## Search over share of Ta replaced by W for a wanted volume per atom of Ta3NbC3 (R3m)

Here the share of Ta replaced by W is varied until the calculated volume per atom of Ta3NbC3 (R3m) lies within 0.040 Å³ of 11.975 Å³. All runs use PET-OMat-S in UPET 0.3.1. The available settings are 0, 16.7, 66.7, 83.3 and 100 %, and runs at any other setting are not possible.

Starting at 100 %, the workflow obtains 11.671 Å³.
With the starting setting at the edge of what is available and its result below the target, the search can only proceed in one direction. It moves to 66.7 %, where the calculation returns 11.948 Å³.
With this, the target of 11.975 Å³ is met within the tolerance, and no further runs are needed.